Out of 14 crystals that contain phosphorus, the goal is one with a minimum direct gap of 0.33 eV, within 0.08 eV. Candidates are calculated one after another with PBEsol in Quantum ESPRESSO 7.5. For each candidate, the formation energy is known from earlier work. The table lists them.

| candidate | structure | formation energy (eV/atom) |
|---|---|---|
| Ca2PCl | R-3m | -1.718 |
| Ga5BP6 | Cm | -0.340 |
| Mg3Zn3P4 | P-43m | -0.253 |
| Ga3As2P | Imm2 | -0.339 |
| K5PS4Cl2 | Amm2 | -1.305 |
| Ga3In2As3P2 | Imm2 | -0.265 |
| AlGa4As4P | Imm2 | -0.356 |
| Zn2PI | P3m1 | -0.326 |
| CsAg2PS4 | I-42m | -0.479 |
| In4AsP3 | P-43m | -0.195 |
| AlGaAsP | P3m1 | -0.420 |
| GaB2P3 | Imm2 | -0.289 |
| NaLi2P | Heusler | -0.559 |
| Ga6AsP5 | C222 | -0.388 |

Among crystals that contain phosphorus, a higher formation energy has mostly gone together with a smaller minimum direct gap in earlier results, and we can use that to pick candidates. For Zn2PI, the first one tried, the minimum direct gap is 0.74 eV. Too high. A higher formation energy should help, so In4AsP3 is next, with a formation energy of -0.195 eV/atom, and it gives 0.30 eV. So this crystal is the one, found after two runs.